The density of states at the Fermi level was to come to 0.13 states/eV per atom, within 0.02 states/eV per atom, for one of 11 crystals of two elements. The candidates were calculated singly with PBEsol in GPAW 26.7.0. These calculations used structures relaxed previously with PBE. The table below lists the known mean atomic mass of each candidate.

```
candidate        mean atomic mass (u)
AlCu7 (P2/m)                    58.98
Fe3Pt2 (Immm)                  111.54
Si3C (P-4m2)                    24.07
TaAl2 (P6_222)                  78.30
NbC (rock salt)                 52.46
TaAs2 (P6_222)                 110.26
WN (WC type)                    98.92
WSi2 (P6/mmm)                   80.00
GaCu7 (P2/m)                    64.32
WSi2 (I4/mmm)                   80.00
Ge3C (R3m)                      57.48
```

Earlier results for crystals of two elements showed that those with a higher mean atomic mass mostly had a higher density of states at the Fermi level. This guided the choice of candidates.

The first candidate was TaAs2, with a density of states at the Fermi level of 0.57 states/eV per atom. Since the value exceeded the target, GaCu7, with its lower mean atomic mass of 64.32 u, was taken next, giving 0.33 states/eV per atom. Drawing a straight line through the last two results gave a mean atomic mass of about 26.04 u. Si3C, at 24.07 u, was closest among those left and gave 0.12 states/eV per atom. This one fell within the tolerance and was taken as the result of the search for 0.13 states/eV per atom.